### Dependence of the density of AlBN2 (P3m1) on the share of N replaced by P

At what share of N replaced by P does the density of AlBN2 (P3m1) come to 3.263 g/cm³, within 0.040 g/cm³? To find out, calculations were run with PBE in VASP 6.6.1. Calculations are available only at the settings 0, 25, 50, 75 and 100 %.

A first calculation at 50 % gives a value of 2.956 g/cm³. The value is below the target, and one result alone does not indicate the direction to go. A second run at 75 % gives 2.764 g/cm³. A straight line fitted to the previous two runs crosses the target at about 10 %. The next calculation uses the closest available setting, 0 %, and yields 3.271 g/cm³. This is close enough to the target of 3.263 g/cm³, and the search stops.